### Exercise: setting the minimum direct gap of Ba2TiSnO6 (P4/mmm) by changing the pressure

In this exercise, we look for the pressure at which Ba2TiSnO6 (P4/mmm) has a minimum direct gap of 1.917 eV, to within 0.010 eV. The calculations use PBE in VASP 6.6.1. The settings you can choose from are 0, 4, 8 and 16 GPa, and nothing in between can be run.

The first run, at 8 GPa, gives 2.120 eV. This value is above the target. With only one point, the direction is not yet clear, so we try 4 GPa next and get 2.084 eV. We are closer now, but still short of the target. Going further to 0 GPa gives 1.918 eV. That is close enough to the target of 1.917 eV, and we stop after three runs.